### Screening of crystals that contain germanium for a specified effective hole mass

Using LDA in Quantum ESPRESSO, we calculated the effective hole mass for one candidate at a time in order to find which of 10 crystals that contain germanium reaches 2.320 mₑ within 0.080 mₑ. All calculations were carried out on structures relaxed beforehand with PBE.

The minimum direct gap of each candidate, as obtained in earlier calculations, appears in the table below.

```
candidate,structure,minimum direct gap (eV)
ZrPtGe,half-Heusler,1.587
CaHgGeSe3,P-6,1.352
Ge5Te3SeS,Cm,0.605
Hf3Ge3N8,P-6,1.345
Hf2SiGeO8,I-4,4.476
HfSi2GeO8,I-4m2,1.215
Si2GePbN4O2,P1,1.557
HfPtGe,half-Heusler,0.916
SiGe3O8,C2,3.480
TiPtGe,half-Heusler,1.701
```

Among crystals that contain germanium, earlier results show that a larger minimum direct gap generally goes with a larger effective hole mass. This trend guided the choice of candidates.

We began with Ge5Te3SeS, for which the effective hole mass was calculated to be 0.250 mₑ. Since the value was too low, SiGe3O8 was calculated next, its minimum direct gap of 3.480 eV being larger. The result was 2.861 mₑ. To lower the value, a candidate with a smaller minimum direct gap was selected. TiPtGe, with 1.701 eV, gave 0.633 mₑ. The search was therefore concluded without a match. The results, taken together with the guiding rule, place the minimum direct gap of the sought crystal between 1.701 eV and 3.480 eV, whereas no remaining candidate lies in that interval. Of the crystals examined, SiGe3O8 came nearest, with 2.861 mₑ.